## Searching over strain along the line at right angles to a shortest lattice vector under uniaxial stress for a target mean nearest-neighbour distance in C (single layer)

Here we search for one setting. What strain along the line at right angles to a shortest lattice vector under uniaxial stress brings the mean nearest-neighbour distance of C (single layer) to 1.409 Å? We accept any result within 0.001 Å. The runs use UPET with PET-OMAD-S. We can only run the calculation at a fixed set of settings. These are -2, -1, 0, +1 and +2 %.

We start at 0 %. The result is 1.421 Å. So far the value is too high. Since stretching a crystal usually moves its atoms apart, the search moves to -2 %. That run gives 1.398 Å. A linear estimate from the last two runs puts the target near -1.0 %. We take the closest setting we have, -1 %. The result is 1.409 Å. This is within the tolerance, and the search ends. In total we made three runs.